## Biaxial strain in the (001) plane as a means to set the density of W2MoSi5Ge (Cm)

At which biaxial strain in the (001) plane does the density of W2MoSi5Ge (Cm) reach 8.837 g/cm³, within 0.020 g/cm³? We answer this with PBE calculations in GPAW. The accessible settings are restricted to -0.75, 0, +0.75 and +1.5 %.

Starting at 0 % gives 8.944 g/cm³. Because stretching a crystal usually lowers its density, a value that is too high points to +0.75 %. It gives 8.834 g/cm³. This is within tolerance of the target, and no further runs are needed. Interpolated, the setting for exactly 8.837 g/cm³ is about +0.730 %.